# Search over biaxial strain in the (001) plane for a target strain normal to the plane of BaSe (rock salt)

The biaxial strain in the (001) plane is sought at which the strain normal to the plane of BaSe (rock salt) comes to -0.21 %, to within 0.05 %. Runs use MS2 with VASP. Calculations are available only at -1.5, -0.75, +0.75 and +1.5 %.

First run: -1.5 %, giving 0.46 %. So far the value is too high. It is known that a crystal that is stretched in a plane usually gets thinner across it. Accordingly -0.75 % is tried next and yields 0.23 %.

A straight line through the last two runs reaches the target at about +0.68 %. The nearest available setting, +0.75 %, gives -0.24 %. This value is close enough to -0.21 %, so no further runs are needed. Total: three runs.